For AlPd (CsCl type), the pressure is varied until the density is 8.23 g/cm³ within 0.04 g/cm³. All runs use r2SCAN in VASP. The settings open to calculation are 0, 5, 10 and 20 GPa, and no others.

The search starts at 0 GPa, with a result of 7.80 g/cm³. So far the result is too low, and because pressure raises the density, the search moves to 10 GPa: 8.21 g/cm³. This meets the target within the tolerance. The search ends after two runs.